At which strain along [11-20] under uniaxial stress does the minimum direct gap of WMoS4 (P-6m2) come to 1.41 eV, within 0.01 eV? This is determined by calculations with rev-vdW-DF2 in Quantum ESPRESSO 7.5. Calculations are restricted to the settings 0, +1, +2 and +3 %.

The first run, at 0 %, gives 1.52 eV.

Setting +1 % was chosen next. The first run, at the end of the available range, had given a value above the target, which leaves only settings on one side. The run with +1 % gives 1.48 eV.

A straight line through the last two runs reaches the target at about +2.8 %. The nearest available setting, +3 %, gives 1.38 eV.

By a linear estimate the target lies at about +2.4 %. The nearest setting, +2 %, is run next and gives 1.43 eV.

No available setting meets the target. Settings +2 % and +3 % are adjacent and bracket 1.41 eV, yet both miss it by more than the tolerance. Closest result: +2 %, with 1.43 eV. A straight line between the two results crosses the target near +2.4 %.